At which share of Al replaced by Zn does the lattice parameter c of AlGaO3 (R-3) reach 13.423 Å, within 0.005 Å? We answer this with PBE calculations in the unnamed plane-wave code. The choice of setting is limited to 0, 7.14, 12.5 and 25 %.

The first run, at 12.5 %, gives 13.448 Å. The value is above the target. To find the direction, we run at 0 % and get 13.400 Å. Drawing a straight line through the last two results gives about 6.0 %. At 7.14 %, the nearest setting, the result is 13.423 Å. This lies within the tolerance. The search stops here, after three runs.